Search over pressure for a wanted maximum zone-centre phonon frequency without LO shift of CdGeO3 (R-3c)

This search looked for the pressure that brought the maximum zone-centre phonon frequency without LO shift of CdGeO3 (R-3c) to 754.32 cm⁻¹, with a tolerance of 6.00 cm⁻¹, using PBEsol in VASP 6.6.1. Only the settings 0, 5, 10 and 20 GPa were available for the runs.

At 0 GPa, the first run gave 720.82 cm⁻¹. The first run sat at one end of the range of settings and fell short of the target. With settings left on one side only, 10 GPa was chosen next. It gave 784.23 cm⁻¹. A linear estimate from the last two runs put the target at about 5.3 GPa, so the next run was made at the nearest available setting, 5 GPa. It gave 754.01 cm⁻¹. This was within the tolerance of the target, and the search ended after three runs.